This search uses r2SCAN in VASP to find the pressure at which CoNi2RuSi8 (R-3m) reaches a density of 5.30 g/cm³ within 0.02 g/cm³. The available settings are 0, 3, 6, 9 and 12 GPa. Any answer therefore has to be one of these values.

Our first calculation is at 0 GPa. The result is 5.24 g/cm³. The result so far is too low. Since pressure raises the density, the next setting should lie on the side that corrects this, so we ran 6 GPa, which gave 5.41 g/cm³.

A straight line through the last two runs reaches the target at about 2.1 GPa. The nearest available setting is 3 GPa, which gives 5.33 g/cm³. We were not able to reach the target within the tolerance. It lies between the results for 0 GPa and 3 GPa, two neighbouring settings, and no setting exists between them. The best we can report is 3 GPa, with 5.33 g/cm³. A linear estimate places the target of 5.30 g/cm³ at about 2.0 GPa.